**Matching a required volume per atom within crystals of space group R3m**

The aim is to find which of 12 crystals of space group R3m has a volume per atom of 13.36 Å³, to within 0.60 Å³. The volume per atom is calculated for one candidate at a time with HSE06 in the unnamed code.

The table below gives the known mean atomic mass of every candidate.

```
candidate      mean atomic mass (u)
GaCdSbSe                         96
ZnAlSbSe                         73
Al4HgAs4Se                       69
MnCd4Te4Se                      109
ZnInAsSe                         84
Ti7NbC4                          40
MgGaInSe4                        75
Sn4Se7S                          88
Ga4InAs4N                        71
ScSbO3                           43
AlGa3Cd4As4S4                    70
BaNiIr2                         145
```

Candidates are picked using a trend seen in earlier results for crystals of space group R3m, where a higher mean atomic mass mostly goes with a larger volume per atom.

The first candidate is BaNiIr2, with a volume per atom of 22.28 Å³.

Too high, so GaCdSbSe is chosen next for its lower mean atomic mass of 96 u. Its result is 28.98 Å³.

For GaCdSbSe the result moves away from the target, which shows that the mean atomic mass does not decide everything. As the result is too high, the search moves to a lower mean atomic mass, choosing Ti7NbC4 (40 u). This gives 13.28 Å³.

This is the crystal that matches 13.36 Å³, so the search finishes here.